Target effective hole mass of PbSnS2 (single layer): scan over biaxial strain in its plane

We searched for the biaxial strain in its plane that brought the effective hole mass of PbSnS2 (single layer) to 0.44 mₑ, within 0.01 mₑ, using PBE calculations in Quantum ESPRESSO. Runs were limited to -0.75, 0, +0.75 and +1.5 %, and the answer was sought among these settings only.

The first run, at 0 %, gave 0.37 mₑ. The value was below the target. Since a single run gave no direction, we tried -0.75 % next, which gave 0.33 mₑ. From the last two runs, a linear estimate placed the target near +1.31 %. We used the closest available setting, +1.5 %, and obtained 0.53 mₑ. A linear estimate from the last two runs put the target at about +0.49 %, so we ran at +0.75 %, the closest setting available. It gave 0.44 mₑ. With this result inside the tolerance, the search was complete after four runs.